Our aim was to find a candidate among 15 crystals that contain silicon with a mean nearest-neighbour distance within 0.040 Å of 2.561 Å. The calculations were done one crystal at a time in VASP with PBEsol. For every candidate the mean atomic mass is already known, and we list it here.

```
candidate             mean atomic mass (u)
Si14GeSn (Amm2)                      36.53
TiSi4C5 (P3m1)                       22.03
ZnCdSi2Se6 (R3)                      70.78
CoNi2Si6 (P-3m1)                     38.31
La2Si3N4O3 (P-42_1m)                 38.84
SrTiSi2Sn2 (Amm2)                    71.51
NiPdSi (Amm2)                        64.40
Si7Sn9 (Cm)                          79.06
Si5Pb3C4 (P3m1)                      67.51
Gd2SiGe (Amm2)                      103.80
HfSi2SnO8 (Pm)                       40.11
Rb2PtSi2 (P-3m1)                     84.44
La3Ag3Si2Ge (P-6)                    96.57
Si3Ge2Sn3C4 (Cm)                     52.81
ZrNbPd2Si4 (Pm)                      63.66
```

For crystals that contain silicon, a higher mean atomic mass usually goes along with a larger mean nearest-neighbour distance, based on earlier results. This helped us choose the next candidate.

The first candidate is TiSi4C5, and its mean nearest-neighbour distance comes out as 1.901 Å. The result is too low. Si5Pb3C4, with a mean atomic mass of 67.51 u, is a candidate with a higher mean atomic mass, and it gives 2.067 Å. The value is below the target, so we picked Gd2SiGe, which has a higher mean atomic mass (103.80 u). Its result is 2.759 Å. A linear estimate based on the last two results gives a mean atomic mass of about 93.42 u. Of the remaining crystals, La3Ag3Si2Ge is closest at 96.57 u, and its result is 2.866 Å. This goes against the rule of thumb: La3Ag3Si2Ge takes us further from the target. Clearly the mean atomic mass does not decide everything, so we continued. We need a lower mean atomic mass and take Si7Sn9, with 79.06 u. It returns 2.564 Å. Since this is within the tolerance of the target, we can stop here.